Among 10 crystals that contain silicon, we look for one with a volume per atom of 23.5 Å³ ± 0.6 Å³. Candidates are calculated one by one with GFN1-xTB in tblite. Known beforehand is the mean atomic mass of every candidate:

```
candidate   structure  mean atomic mass (u)
Si6GeSn         P-42m                 44.98
Si2Sn        I4_1/amd                 58.29
Si5Sn              Pm                 43.19
Si6GeSn3          R3m                 59.73
SiGe4Sn3           Cm                 84.34
TiSi8SnC10        R3m                 25.57
TiSi5N8         F-43m                 21.45
LiHgSi12       P6/mmm                 38.90
Si2GeSn3        I-4m2                 80.82
Si2Ge5Sn5          Cm                 84.41
```

Guide: among crystals that contain silicon, earlier results link a higher mean atomic mass with a larger volume per atom in most cases. The search starts with Si2Ge5Sn5, which gives 27.0 Å³. Too high, so next a crystal with a lower mean atomic mass: Si2GeSn3, at 80.82 u. It gives 27.7 Å³. Against the rule of thumb, the result for Si2GeSn3 lies further from the target. Mean atomic mass alone does not decide the outcome, and the search goes on. To lower the result, the next crystal has a lower mean atomic mass: Si6GeSn3, 59.73 u, giving 24.8 Å³. By a straight line through the last two points, the target lies near a mean atomic mass of 50.28 u. Si6GeSn, with 44.98 u, comes closest and gives 23.3 Å³. This crystal meets the target 23.5 Å³, and the search ends.